Finding a crystal with a given minimum direct gap among crystals that contain zirconium

Of 15 crystals that contain zirconium, which reaches a minimum direct gap of 0.82 eV (tolerance 0.10 eV)? Each candidate is calculated in turn with r2SCAN+D3(BJ) in VASP.

Candidates with their known mean atomic mass:

```
candidate   structure  mean atomic mass (u)
Zr4TeSe4S3         Cm                    75
Zr2Sn3Se10       C2/m                    89
ZrSe2        P4_2/nmc                    83
ZrS2             R-3m                    52
ZrHf2SeS5        P3m1                    76
ZrSnSe3S         P3m1                    80
ZrSeS           P-3m1                    67
Zr3Se4S2        P-3m1                    73
ZrHfSnS6         P3m1                    65
ZrSe2        I4_1/amd                    83
Zr4Se5S3           Cm                    71
Zr2PtSnS8        C2/m                    63
ZrSeS            P2/m                    67
ZrHfCl8            P2                    55
ZrMo2O8          C2/m                    37
```

Guide for the search: in crystals that contain zirconium, earlier results pair a higher mean atomic mass mostly with a smaller minimum direct gap. The first candidate, ZrHf2SeS5, gives 1.39 eV. Since the value is above the target, ZrSe2 (P4_2/nmc) follows, with its higher mean atomic mass of 83 u. It gives 0.84 eV. This crystal is the one sought. Search complete.